We now ask which of 8 films that contain cadmium has an ionisation energy of 4.90 eV, within 0.04 eV. The ionisation energy is calculated with r2SCAN+D4 in VASP, one candidate at a time. All structures had first been relaxed with r2SCAN, and the calculations were then done on those structures.

Earlier calculations provide the band gap of every candidate, which we collect here.

| candidate | crystal structure | film | band gap (eV) |
|---|---|---|---|
| Cd2TeSe(100) | P4/nmm | 8.3 Å | 1.32 |
| CdSe(10-10) | wurtzite | 11.2 Å | 1.56 |
| CsCdBr3(10-10) | P6_3/mmc | 19.8 Å | 3.66 |
| CdP2(010) | Pna2_1 | 11.0 Å | 1.09 |
| ZnCd2SeS2(100) | I-4m2 | 6.1 Å | 1.94 |
| MgCdS2(11-20) | R3m | 8.1 Å | 2.90 |
| HgCdTe2(110) | Pmc2_1 | 11.9 Å | 1.09 |
| CdTe(10-10) | wurtzite | 4.0 Å | 2.14 |

The choice is guided by what earlier results show for films that contain cadmium. Within this group, a larger band gap mostly comes with a higher ionisation energy.

The calculation for CsCdBr3(10-10) comes first and gives 6.08 eV.

Since the value is too high, the next candidate should have a smaller band gap. We take CdSe(10-10), with 1.56 eV, which gives 5.96 eV.

We are above the target, and a crystal with a smaller band gap comes next: CdP2(010), at 1.09 eV. Its result is 4.93 eV.

With this, the target of 4.90 eV is met, and the search among the crystals ends.